## Finding a suitable band gap among crystals of space group Imm2 that contain germanium

This search looked for a crystal among 12 crystals of space group Imm2 that contain germanium with a band gap of 0.36 eV, within 0.08 eV. The band gap was computed one candidate at a time, with LDA in GPAW 26.7.0.

Before the search, the mean nearest-neighbour distance of each candidate was collected from earlier calculations:

```
candidate	mean nearest-neighbour distance (Å)
SiGe2SnO8	1.838
GeSn5Pb4	2.785
Si4GeSn5	2.520
GeSb2Te3Se	2.759
Si4GeSn	2.406
Sc2GeTeS3	2.459
GeSb2Te2Se2	2.699
Si2Ge	2.355
Ti3GeO8	1.816
Ge2N2O	1.792
Sc2GeTe2Se2	2.670
GeSn5C4	2.166
```

Among crystals of space group Imm2 that contain germanium, a larger mean nearest-neighbour distance had mostly come with a smaller band gap in earlier results, so this trend was followed when picking candidates. For the first candidate, GeSb2Te3Se, the band gap was 0.00 eV. Since the result was below the target, I moved to a smaller mean nearest-neighbour distance and took Sc2GeTe2Se2 (2.670 Å). This gave 0.16 eV. The last two results, joined by a straight line, pointed to a mean nearest-neighbour distance of about 2.559 Å. The next candidate was therefore Si4GeSn5, with 2.520 Å, and it gave 0.27 eV. A linear estimate from the last two results placed the target at a mean nearest-neighbour distance of about 2.397 Å. The nearest candidate left was Si4GeSn (2.406 Å), which gave 0.20 eV. For Si4GeSn, the result went the wrong way, against the rule of thumb. The mean nearest-neighbour distance was therefore not the whole story, and the search continued. Because the result was too low, the search turned to a smaller mean nearest-neighbour distance. Si2Ge, with a mean nearest-neighbour distance of 2.355 Å, gave 0.41 eV. Since this was close enough to 0.36 eV, this crystal was the one looked for and the search ended after five runs.